### Finding the biaxial strain in the (0001) plane that gives ScAuGe (P6_3mc) a wanted in-plane stress

We want the in-plane stress of ScAuGe (P6_3mc) to come to 1.5 GPa, within 0.3 GPa, by changing the biaxial strain in the (0001) plane. Calculations with PBEsol in VASP show when it does. Keep in mind that runs can be done at -1, -0.5, +0.5 and +1 % and nowhere in between.

At +1 %, the first result is 2.6 GPa. So far the result is too high. We know that more stretching needs more tensile stress, so we move to +0.5 % and get 1.3 GPa. This meets the target within the tolerance, and the search ends.